# Finding a crystal with a given surface energy among films with (10-10) faces

The aim is to identify, among 11 films with (10-10) faces, one with a surface energy of 1.99 J/m² (within 0.10 J/m²), calculating candidates one after another with PET-MAD-S 1.6 in UPET 0.3.1.

For reference, the table below lists the mean nearest-neighbour distance of all candidates, taken from earlier calculations.

| candidate | crystal structure | film | mean nearest-neighbour distance (Å) |
|---|---|---|---|
| YMg2(10-10) | P6_3/mmc | 15.6 Å | 3.15 |
| Co2NiSi6(10-10) | P-3m1 | 13.0 Å | 2.27 |
| MgSe(10-10) | wurtzite | 3.7 Å | 2.49 |
| Zn6As3BrCl2(10-10) | P31m | 6.2 Å | 2.36 |
| HfTiC2(10-10) | R-3m | 4.6 Å | 2.06 |
| Ti2NbAl3(10-10) | P-3m1 | 11.7 Å | 2.65 |
| RhPb(10-10) | P6/mmm | 11.4 Å | 2.75 |
| HfTi2N3(10-10) | P-3m1 | 10.6 Å | 2.05 |
| Ru2B3(10-10) | P6_3/mmc | 10.0 Å | 2.01 |
| Pb3Te2S(10-10) | P-3m1 | 15.6 Å | 2.96 |
| Li2Ga4PtRh(10-10) | R-3m | 5.0 Å | 2.54 |

For films with (10-10) faces, earlier results indicate that the surface energy is mostly lower where the mean nearest-neighbour distance is larger. This relation was used to choose candidates.

For Ru2B3(10-10), the first candidate, the result is 2.85 J/m².

The value lies above the target. The search therefore moves to Zn6As3BrCl2(10-10), whose mean nearest-neighbour distance of 2.36 Å is larger, and obtains 0.28 J/m².

A straight line through the last two results puts the target at a mean nearest-neighbour distance of about 2.13 Å. Of the remaining candidates, HfTiC2(10-10) comes nearest (2.06 Å) and gives 4.22 J/m².

The linear estimate based on the last two results is a mean nearest-neighbour distance of about 2.23 Å. Of the candidates not yet calculated, Co2NiSi6(10-10) (2.27 Å) lies nearest and yields 1.98 J/m².

Because this result lies within the tolerance, this crystal is the one sought, identified after four runs.